Here the task was to find, among 13 crystals that contain magnesium, a crystal with a band gap of 0.418 eV (tolerance 0.100 eV). We worked through them one by one with r2SCAN calculations in GPAW.

From earlier calculations we already had the formation energy of each candidate, listed below.

```
candidate	structure	formation energy (eV/atom)
Mg2TeS	I-42d	-1.34
MgCoPI	Pmm2	-0.36
Mg3SiO	Imma	-1.11
MgAl2	Cmcm	0.02
Na2MgZnAs2	P-4m2	-0.68
Mg2CdWSe6	Imm2	-0.56
Mg2SiGeN4	P2_1	-1.02
Mg2SeS	C2/c	-1.57
Mg3SiO	Pm-3m	-1.11
Mg3SnPb2Se6	C2/m	-0.97
MgCdGePbO6	R3	-1.67
MgCdAg2	Heusler	-0.15
MgAu3	Cu3Au type	-0.39
```

Among crystals that contain magnesium, earlier results showed a higher formation energy mostly going with a smaller band gap, and that guided which candidate we picked. The first candidate was Mg2SeS, and its band gap came out as 2.868 eV. It was too high, so we went for a crystal with a higher formation energy. That was Na2MgZnAs2, at -0.68 eV/atom, and it came out at 1.077 eV. We drew a straight line through the last two points, which hit the target at a formation energy of about -0.35 eV/atom. The closest remaining candidate was MgCoPI (-0.36 eV/atom), and it came out at 0.000 eV. From the last two results, a straight line gave about -0.48 eV/atom as the formation energy to aim for. Among the remaining crystals Mg2CdWSe6 was closest, at -0.56 eV/atom, and it gave 0.431 eV. That matched 0.418 eV, which made this the crystal we had been after.